Screening crystals that contain barium for formation energy

Calculations with RPA@r2SCAN in VASP 6.6.1 determine the formation energy of 10 crystals that contain barium, one at a time, until one comes to -1.721 eV/atom, within 0.100 eV/atom. Geometries were taken from a prior relaxation with r2SCAN. The candidates and their known mean atomic masses are:

| candidate | structure | mean atomic mass (u) |
|---|---|---|
| Ba2AuAs | Heusler | 137 |
| BaRuO3 | cubic perovskite | 57 |
| BaBiAsO6 | P312 | 57 |
| BaTiO3 | P4mm | 47 |
| BaP | P-6m2 | 84 |
| BaTiO3 | cubic perovskite | 47 |
| BaSrSn | half-Heusler | 115 |
| BaAu5 | P6/mmm | 187 |
| Ba2TiSnO6 | Fm-3m | 54 |
| BaSbH | R3m | 87 |

For crystals that contain barium, earlier results link the mean atomic mass to the formation energy: where the mean atomic mass is higher, the formation energy is mostly higher. The choice of candidates follows this.

1. A first calculation for BaSrSn yields -0.676 eV/atom.
2. This is too high, so a crystal with a lower mean atomic mass is next: BaP, at 84 u. It gives -1.124 eV/atom.
3. Since the value is above the target, BaBiAsO6 is chosen for its lower mean atomic mass of 57 u. Its result is -1.732 eV/atom.

The search ends with this crystal, which meets the target of -1.721 eV/atom after three runs.